# Searching films with (001) faces for a chosen ionisation energy

Which of 8 films with (001) faces has an ionisation energy of 7.13 eV, within 0.10 eV? We calculate the ionisation energy of one candidate at a time with r2SCAN in VASP. A prior relaxation with PBE fixes the crystal structures used here. Earlier work has calculated the band gap for all candidates. The table lists them.

| candidate | crystal structure | film | band gap (eV) |
|---|---|---|---|
| PtSb2(001) | Pa-3 | 6.5 Å | 0.22 |
| BaAg2SnSe4(001) | I222 | 12.9 Å | 0.92 |
| SnSe(001) | rock salt | 6.0 Å | 0.98 |
| ZnWO4(001) | P2/c | 10.0 Å | 3.51 |
| La4Y2O9(001) | C2/m | 8.8 Å | 3.98 |
| Sc2InN3(001) | – | 14 Å, In at the surface | 0.58 |
| LaNbO4(001) | I4_1/a | 11.7 Å | 4.29 |
| PbTe(001) | rock salt | 13.1 Å | 1.42 |

In earlier results for films with (001) faces, candidates whose band gap is larger mostly have an ionisation energy that is higher. This guides which one the search tries. For BaAg2SnSe4(001), the first candidate, the calculation returns 5.01 eV. To raise the value, we try La4Y2O9(001), with a band gap of 3.98 eV, which is larger. It returns 5.12 eV. That is too low, so we pick a crystal with a larger band gap: LaNbO4(001), with 4.29 eV. It gives 7.20 eV. With that, the search finds its crystal and ends.